This entry determines the share of W replaced by Mo at which the density of WO3 (P6/mmm) reaches 6.49 g/cm³, within 0.10 g/cm³, using r2SCAN calculations in the unnamed plane-wave code. Calculations are available only at the following settings: 0, 33.3, 66.7 and 100 %.

At 100 %, the starting point, the result is 4.02 g/cm³. Too low a value at the very first setting, which lies at one end of the range, leaves settings on one side only. Of these, 66.7 % is tried next and gives 4.83 g/cm³. A further step in the same direction, to 33.3 %, returns 5.64 g/cm³. The direction was right but the step too small. At 0 %, further on, the result is 6.45 g/cm³. Here the result is close enough to 6.49 g/cm³ to fall within the tolerance, which ends the search.

Listed in order of execution, the runs are as follows.

```
share replaced (%)  density (g/cm³)
100                            4.02
66.7                           4.83
33.3                           5.64
0                              6.45
```